Screening crystals that contain vanadium for a target maximum zone-centre phonon frequency without LO shift

Calculations with PET-OMat-S in UPET are run on one candidate at a time to find which of 12 crystals that contain vanadium has a maximum zone-centre phonon frequency without LO shift of 308.98 cm⁻¹, within 30.00 cm⁻¹.

The table sets out the mean nearest-neighbour distance of every candidate, as known from earlier calculations.

| candidate | mean nearest-neighbour distance (Å) |
|---|---|
| TaVP2 (Imm2) | 2.4436 |
| V4Mn4N (Imm2) | 2.0478 |
| LaVBN (P4/nmm) | 1.9773 |
| V3Pd (Cu3Au type) | 2.7068 |
| HfVCo4Si4 (Cmmm) | 2.3417 |
| VCo2MoAs4 (P-6m2) | 2.4172 |
| ZrHf2VN4 (Cmmm) | 2.2193 |
| NbVRu2O8 (Pm) | 1.9591 |
| VMn5Co4 (P4/mmm) | 2.4783 |
| TiVO4 (P2) | 1.8126 |
| Sr2VIrO6 (I4/m) | 2.0678 |
| HfVRu2O8 (P-4m2) | 1.9805 |

In crystals that contain vanadium, as earlier results show, a lower maximum zone-centre phonon frequency without LO shift mostly accompanies a larger mean nearest-neighbour distance. The search uses this as a guide.

Starting with Sr2VIrO6, the calculated maximum zone-centre phonon frequency without LO shift is 636.42 cm⁻¹. That is too high. The next candidate has a larger mean nearest-neighbour distance: TaVP2 (2.4436 Å), which gives 383.85 cm⁻¹. By a linear estimate, the target corresponds to a mean nearest-neighbour distance of about 2.5550 Å. Of the remaining candidates, VMn5Co4 is closest at 2.4783 Å. Its result is 295.58 cm⁻¹. This crystal is the one sought, and the search ends.